Which of 10 crystals that contain boron has a minimum direct gap of 3.0 eV, within 0.1 eV? We calculate the minimum direct gap with PBEsol in the unnamed code, one candidate at a time.

Here is the formation energy for each candidate, as found in earlier calculations.

| candidate | formation energy (eV/atom) |
|---|---|
| B2PN (Pmn2_1) | −0.3949 |
| LiAgB2Se4 (I-4) | −0.3181 |
| LiAgB2S4 (I-4) | −0.5788 |
| Sc4InBAs6 (P3m1) | −0.4430 |
| Al2GaB3P6 (P3m1) | −0.1957 |
| LiAgB2O4 (I-4) | −1.8775 |
| AlB5As2P4 (Cm) | −0.1760 |
| Al2GaInBP5 (R3m) | −0.2353 |
| Li2InBS4 (I-4) | −0.8831 |
| LiAgB2Te4 (I-4) | 0.0040 |

Earlier results tell us something helpful about crystals that contain boron: those with a higher formation energy mostly have a smaller minimum direct gap. We let this guide the search.

The first candidate is AlB5As2P4, and its minimum direct gap comes out as 1.3 eV. The result is below the target. Following the rule of thumb, we move to a lower formation energy and choose Li2InBS4 (−0.8831 eV/atom), which gives 3.0 eV. This crystal matches the target closely enough, and the search is complete.